For ZnCd3Te3S (Amm2), which share of Te replaced by Se gives a shear modulus of 33.1 GPa, within 0.6 GPa? I find out by running Stillinger-Weber calculations in LAMMPS. For this exercise, runs are possible at 0, 33.3, 66.7 and 100 % only.

The first calculation is at 33.3 %. It gives 24.3 GPa. Too low, but from one point I do not know which way to move. A second run at 0 % gives 22.2 GPa.

The last step went the wrong way, so I try 66.7 %, on the other side. This gives 29.3 GPa. That step was in the right direction, though too small. At 100 %, further along, I get 33.4 GPa. That is within the tolerance, which ends the search.